The question is at which pressure the volume per atom of LiGe2BiO6 (P4/mmm) reaches 10.419 Å³, within 0.030 Å³. I answer it with PBE calculations in the unnamed code. The available runs cover 0, 3, 6, 9 and 12 GPa, with nothing in between.

I start at 0 GPa and get 10.929 Å³. At this point the result is too high, and pressure lowers the volume per atom. That points to 6 GPa, and the run there gives 10.582 Å³.

From the last two runs, a linear estimate gives about 8.8 GPa. The nearest available setting is 9 GPa, and there I get 10.431 Å³. It falls within the tolerance, which ends the search after three runs.